# Locating a chosen density among crystals that contain oxygen

Among 13 crystals that contain oxygen, we look for one whose density comes to 6.97 g/cm³, allowing 0.20 g/cm³. The density is obtained with AM05 in SIESTA, candidate by candidate.

Already available for all candidates is the mean atomic mass, listed in the following table.

| candidate | structure | mean atomic mass (u) |
|---|---|---|
| Ca2ZrSnO6 | P4/mmm | 38.61 |
| In2CdSiO6 | R-3 | 46.61 |
| WMoO6 | P4/n | 46.97 |
| Hf5As5O2 | C2/m | 108.25 |
| TaSbO5 | Pm | 54.67 |
| AlCuO2 | P6_3/mmc | 30.63 |
| K4TiO4 | P-1 | 29.81 |
| MgZn2O3 | I-4m2 | 33.84 |
| Mg2Zn2SiSnO8 | Imm2 | 32.44 |
| MgCu2O3 | Pmmn | 33.23 |
| AgAsO2 | C2/m | 53.70 |
| NbCuO3 | C2/m | 40.89 |
| NaO | P4_2/mmc | 19.49 |

Within crystals that contain oxygen, earlier results show the density mostly rising as the mean atomic mass does, so that a higher mean atomic mass points to a higher density. This guides the selection. For AlCuO2, the first candidate, the calculation gives 5.08 g/cm³. Being too low, the value points to a higher mean atomic mass. Accordingly, TaSbO5 (54.67 u) is calculated next, giving 6.43 g/cm³. With the last value too low, Hf5As5O2 is taken next, as its mean atomic mass (108.25 u) is higher. The calculation yields 10.69 g/cm³. No further candidate remains whose mean atomic mass lies between 54.67 u and 108.25 u, the range in which the results so far and the rule of the search locate a crystal with 6.97 g/cm³. The best approach to it was made by TaSbO5, at 6.43 g/cm³, and the search is concluded.